Which of 11 crystals of space group R3m that contain tin has a volume per atom of 26.0 Å³, within 0.6 Å³? The volume per atom is calculated with LAK in VASP 6.6.1 for one candidate at a time.

Listed below is the mean atomic mass of every candidate, which is known in advance.

```
candidate,mean atomic mass (u)
HfSnO3,69.04
SiSn,73.40
Si4SnC5,29.11
SiGeSn2,84.53
SiGe2Sn,73.01
TiSnPb2O6,67.70
ZrGe2SnO6,45.12
Si5Ge4Sn,54.97
SiSnC2,42.70
Si3Ge4Sn2C,62.42
Si4Ge7Sn3,69.78
```

Earlier results for crystals of space group R3m that contain tin show that those with a higher mean atomic mass mostly have a larger volume per atom, which guides the choice among these candidates.

First comes HfSnO3, with a volume per atom of 14.6 Å³. Too low a result calls for a higher mean atomic mass, and SiSn, with 73.40 u, gives 28.4 Å³. By a linear estimate from the last two results, the target corresponds to a mean atomic mass of about 72.64 u. The closest remaining candidate, SiGe2Sn at 73.01 u, gives 26.2 Å³. Since this is within the tolerance of the target value, this crystal is the one that was looked for, found after three runs.